Among 14 crystals that contain silicon, we look for one with a band gap of 4.366 eV, within 0.200 eV. Each candidate is calculated in turn with HSE06@PBE in GPAW. Before these calculations, the crystal structures had been relaxed with r2SCAN.

Each candidate's mean atomic mass is already available, as listed here.

<table>
<tr><th>candidate</th><th>structure</th><th>mean atomic mass (u)</th></tr>
<tr><td>SiGe2</td><td>P3m1</td><td>57.78</td></tr>
<tr><td>BeSiN2</td><td>P3m1</td><td>16.28</td></tr>
<tr><td>SiC3</td><td>P-4m2</td><td>16.03</td></tr>
<tr><td>Ca2SiO4</td><td>P-3m1</td><td>24.61</td></tr>
<tr><td>ZnSiN2</td><td>Pna2_1</td><td>30.37</td></tr>
<tr><td>SiGeSnTe6</td><td>Cc</td><td>109.45</td></tr>
<tr><td>SiGe3</td><td>P-4m2</td><td>61.49</td></tr>
<tr><td>SiO2</td><td>I4_1/amd</td><td>20.03</td></tr>
<tr><td>SiC</td><td>R-3m</td><td>20.05</td></tr>
<tr><td>SiGe2</td><td>I-4m2</td><td>57.78</td></tr>
<tr><td>ZrSiN2O</td><td>Cc</td><td>32.66</td></tr>
<tr><td>SiGeO4</td><td>Pnc2</td><td>27.45</td></tr>
<tr><td>Na2SrSiS4</td><td>I-4</td><td>36.24</td></tr>
<tr><td>Si2GeSnO8</td><td>Pm</td><td>31.29</td></tr>
</table>

The choice of candidate follows a pattern seen earlier for crystals that contain silicon. Where the mean atomic mass is higher, the band gap is mostly smaller.

The calculation for SiO2, the first candidate, gives 8.377 eV. Since the value exceeds the target, SiGe3 follows, with a higher mean atomic mass of 61.49 u. It yields 0.858 eV. A straight line through the last two results puts the target at a mean atomic mass of about 42.15 u. Of the remaining candidates, Na2SrSiS4 comes nearest, with 36.24 u, and it gives 3.459 eV. The last two results, joined by a straight line, reach the target at a mean atomic mass of about 27.44 u. Next comes SiGeO4, the closest left at 27.45 u, which gives 5.316 eV. Based on a straight line through the last two values, the target lies at a mean atomic mass of approximately 31.95 u. The closest candidate not yet calculated is Si2GeSnO8, at 31.29 u, and its result is 4.303 eV. This crystal is therefore the one sought, and the search ends after five runs.